### Search among crystals that contain carbon for a target minimum optical phonon frequency

Calculations with PBE in VASP are made for one candidate at a time to find which of 13 crystals that contain carbon has a minimum optical phonon frequency of 203 cm⁻¹ to within 6 cm⁻¹. For each candidate, the bulk modulus from earlier calculations is as follows.

```
candidate   structure  bulk modulus (GPa)
WMoC           P2_1/c                 314
Ga2CS             R3m                  75
Ge3C5           P-43m                 207
VWC2             Pmm2                 322
Ta2WCN2          Amm2                 313
HfTiC            Cmmm                 180
Mg2Se3C2O3         C2                  30
SnCO4             I-4                  39
NbSiC2           P3m1                 194
TiVC2          P4/mmm                 275
TiAlC2           R-3m                 215
SiC2             P3m1                 239
Si5PbC6          P31m                 188
```

In earlier results for crystals that contain carbon, bulk moduli and minimum optical phonon frequencies mostly moved in the same direction: a higher bulk modulus, a higher minimum optical phonon frequency. This trend guides the selection here.

The search begins with Ta2WCN2, for which the result is 146 cm⁻¹. The result is too low. VWC2, with a higher bulk modulus (322 GPa), follows and gives 204 cm⁻¹. This is the crystal that was looked for, and the search ends.